The aim is to find the strain along [100] under uniaxial stress at which the band gap of WMoSe2S2 (Pm) reaches 0.75 eV, within 0.01 eV. Calculations with PBE in SIESTA are used to answer this. The crystal structures were relaxed beforehand with PBE+D3(BJ). Runs can be carried out at 0, +1.5, +3 and +4.5 %, and at no other settings.

A first calculation is made at 0 % and gives 0.78 eV.
Because the opening run at the extreme end of the range already produced a value above the target, the search could move in one direction only. At +3 % the result was 0.73 eV.
A straight line through the last two runs reaches the target at about +1.8 %. The nearest available setting is +1.5 %, which gives 0.76 eV.
In total three runs were needed, as this result falls within the tolerance.